**Adjusting share of Ge replaced by Sn to obtain a given volume per atom for SiGe (zinc blende)**

I want to find the share of Ge replaced by Sn at which SiGe (zinc blende) has a volume per atom of 21.2 Å³, within 0.3 Å³. For this, I run r2SCAN calculations in the unnamed plane-wave code. I can run the calculations only at the following settings: 0, 25, 50, 75 and 100 %.

I begin with a run at 75 % and obtain 25.7 Å³. The result exceeds the target. To see which way to move, I make a second run at 25 %, which gives 22.7 Å³. The direction was right, but the step too short. At 0 %, further on, the result is 21.3 Å³. With this the target is met, and I close the search after three runs.